We want to find the share of Ge replaced by Si that brings the Debye temperature of VMoGe4 (Cmme) to 616.36 K, with a tolerance of 20.00 K, using PET-OMat-S calculations in UPET 0.3.1. In this exercise the calculations can be carried out only at the settings 0, 25, 50, 87.5 and 100 %, so the answer must be chosen from among these values.

We begin at 25 % and obtain 533.16 K. This is too low, and a single run does not tell us which way to go, so we make a second run at 87.5 %. It gives 673.78 K.

From a linear estimate through the last two runs, the target should lie near 62 %. The closest setting on offer is 50 %, which gives 581.45 K. Both neighbouring settings, 50 % and 87.5 %, miss the target of 616.36 K, one from each side, and neither comes within the tolerance. We therefore take the closer, 50 %, with 581.45 K. A linear estimate between the two results suggests that the target would be met at about 64 %, a setting not among those available.